Here we search among 16 films with (110) faces for a work function of 1.0 eV. A result within 0.1 eV counts as a match. We calculate the candidates one after another with RPBE in SIESTA 5.4.2. The table below lists the mean nearest-neighbour distance of each candidate, known from earlier calculations.

```
candidate,crystal structure,film,mean nearest-neighbour distance (Å)
Al3In2Ni5(110),–,"10 Å, In at the surface",2.48
LiGa2Ru(110),–,"11 Å, Ga at the surface",2.60
KNaAu2(110),P4/mmm,8.0 Å,3.18
BSb(110),zinc blende,5.5 Å,2.29
SrHg(110),CsCl type,8.5 Å,3.35
CrAu4(110),I4/m,9.2 Å,2.86
LaYMg2Ag4(110),–,"10 Å, Y at the surface",3.06
Al3Ni5Sn2(110),–,"10 Å, Sn at the surface",2.48
Li5Ga6Ru5Si4(110),–,"11 Å, Si at the surface",2.55
Li5Ga6In4Ru5(110),–,"11 Å, In at the surface",2.62
CaLaMg2Ag4(110),–,"10 Å, Ca at the surface",2.97
Li5Ga6Ru5Ge4(110),–,"11 Å, Ge at the surface",2.60
LaMgAg2(110),–,"10 Å, La at the surface",2.99
WMoSi4(110),C2/m,8.9 Å,2.57
Ti3S2O4(110),–,"8 Å, S at the surface",1.98
Zn2NiPt(110),–,"9 Å, Ni at the surface",2.56
```

Let us use what is already known about films with (110) faces. For these crystals, earlier results show that a larger mean nearest-neighbour distance mostly comes with a smaller work function, and this helps us decide which candidate to try. We begin the search with KNaAu2(110). The result is 2.9 eV. To bring the value down, a crystal with a larger mean nearest-neighbour distance is needed. SrHg(110), with a mean nearest-neighbour distance of 3.35 Å, gives 1.0 eV. That is within the tolerance, which means we have found the crystal we wanted.